The question was at which share of Ce replaced by Zr the mean nearest-neighbour distance of CeO2 (fluorite) would be 2.266 Å, with a tolerance of 0.009 Å. It was answered by runs with PBE in VASP. Only the settings 0, 25, 75 and 100 % were open to calculation.

The first run, at 75 %, gave 2.242 Å. The value lay below the target. Since a single run gave no direction, a second was made at 0 %, giving 2.366 Å.

The results at 0 % and 75 % fell on either side of the target, so 25 %, between them, was chosen next. The result was 2.287 Å. No setting met the tolerance. The target of 2.266 Å fell between the results for the neighbouring settings 25 % and 75 %, yet both missed it. 25 % came closest, at 2.287 Å. Linear interpolation between the two placed the target at about 48 %.